**Screening crystals of space group Amm2 by minimum direct gap**

The aim was to find which of 9 crystals of space group Amm2 had a minimum direct gap of 1.95 eV, within 0.05 eV. The minimum direct gap was calculated for one candidate at a time with PBEsol in VASP 6.6.1.

The table below records the volume per atom of each candidate, taken from earlier calculations.

| candidate | volume per atom (Å³) |
|---|---|
| KScZr2O6 | 13.95 |
| Mg3CdSe4 | 27.89 |
| Mg2CrSO8 | 11.58 |
| Mg3CdSeS3 | 23.91 |
| Al5GaN6 | 9.99 |
| Ti2TlSbO6 | 12.55 |
| Zr3HfSe8 | 23.19 |
| Hf3SnO8 | 10.98 |
| ScNbPb2O6 | 13.72 |

For crystals of space group Amm2, earlier results indicated that the minimum direct gap was mostly smaller when the volume per atom was larger. Candidates were picked on that basis.

The search began with Al5GaN6, which gave 2.78 eV. Since the value exceeded the target, KScZr2O6 was chosen for its larger volume per atom of 13.95 Å³. Its result was 3.75 eV. The result for KScZr2O6 moved away from the target, against the rule of thumb, so the volume per atom was not all that counted. The search continued. Since the value exceeded the target, Mg3CdSe4 was chosen for its larger volume per atom of 27.89 Å³. Its result was 1.80 eV. Since the value fell short of the target, Mg3CdSeS3 was chosen for its smaller volume per atom of 23.91 Å³. Its result was 1.91 eV. This crystal met the target, so the search stopped here.